Search among crystals of three elements for a target minimum direct gap

Among 15 crystals of three elements, the one with a minimum direct gap of 5.5 eV, within 0.2 eV, is sought. The minimum direct gap is calculated with mTASK in VASP for one candidate at a time. Relaxed structures from r2SCAN served as input for the calculations reported here. Before the search, the mean atomic mass of each candidate is already available, as shown in the following table.

| candidate | structure | mean atomic mass (u) |
|---|---|---|
| Hf3SnO8 | P-43m | 65.18 |
| In2SeS2 | Imm2 | 74.55 |
| Ba3In2O6 | I4/mmm | 67.06 |
| Mg3Hg2Se5 | I-4m2 | 86.90 |
| HfRhBi | half-Heusler | 163.46 |
| BeGeAs2 | I-42d | 57.87 |
| MgSO4 | Cmcm | 20.06 |
| ZnCd2Te3 | P3m1 | 112.17 |
| IrSbSe | P2_13 | 130.98 |
| In2TeS | Pmn2_1 | 97.32 |
| Si3SnO8 | C2/m | 27.58 |
| SrBi2O6 | P-31m | 66.84 |
| Ca5SeS4 | C2/m | 40.76 |
| Ta3NbO10 | P1 | 56.84 |
| Al2SeS2 | Imm2 | 39.41 |

Among crystals of three elements, earlier results show that the minimum direct gap is mostly smaller where the mean atomic mass is higher. The candidates are chosen with this in mind.

The calculation of SrBi2O6 is carried out first and gives 2.7 eV. A lower mean atomic mass is sought in the next candidate because the last result lies below the target. This leads to MgSO4, with 20.06 u, which gives 9.5 eV. A linear estimate from the last two results places the target near a mean atomic mass of 47.58 u. The closest remaining candidate is Ca5SeS4, at 40.76 u, which yields 4.5 eV. Drawing a straight line through the last two points, the target should sit near a mean atomic mass of 36.62 u. Al2SeS2 is nearest among those left, with 39.41 u, and comes out at 2.8 eV. The calculation of Al2SeS2 does not follow the rule of thumb, as the result moved away from the target. Other factors besides the mean atomic mass are thus involved, and the search continues. A lower mean atomic mass is sought in the next candidate because the last result lies below the target. This leads to Si3SnO8, with 27.58 u, which gives 5.5 eV. This crystal is therefore accepted as the one looked for, and the search is concluded.